### A target mean nearest-neighbour distance among crystals of space group P3m1

The task is to identify which of 11 crystals of space group P3m1 reaches a mean nearest-neighbour distance of 2.63 Å within 0.01 Å. Calculations with PBE+D3(BJ) in VASP treat one candidate at a time.

Each candidate's mean atomic mass is known in advance and appears in the following table.

```
candidate    mean atomic mass (u)
As2PI                          77
SiGeP2                         41
ZrMoTe2Se2                    100
VMoTe2S2                       78
HfVPtTe6                      132
Ta2W2TeSe7                    117
AuSbS2                         96
Cd3Te2Se                      112
Ti2NbMoS8                      45
CdSiS3                         47
Ta2W2Te3Se5                   126
```

Earlier results for crystals of space group P3m1 show that those with a higher mean atomic mass mostly have a larger mean nearest-neighbour distance. This guides the choice of candidates.

The first candidate is Ti2NbMoS8, with a mean nearest-neighbour distance of 2.43 Å. The result lies below the target. The search therefore moves to AuSbS2, whose mean atomic mass is higher at 96 u, and obtains 2.45 Å. To raise the value, the next candidate is HfVPtTe6, with a higher mean atomic mass of 132 u. Its result is 2.76 Å. A linear estimate from the last two results puts the target near a mean atomic mass of 117 u. The nearest remaining candidate is Ta2W2TeSe7 (117 u), which yields 2.58 Å. A straight line through the previous two results reaches the target at a mean atomic mass of about 121 u. Calculating Ta2W2Te3Se5, the closest remaining candidate at 126 u, gives 2.63 Å. This crystal matches the target 2.63 Å, so the search stops here after five runs.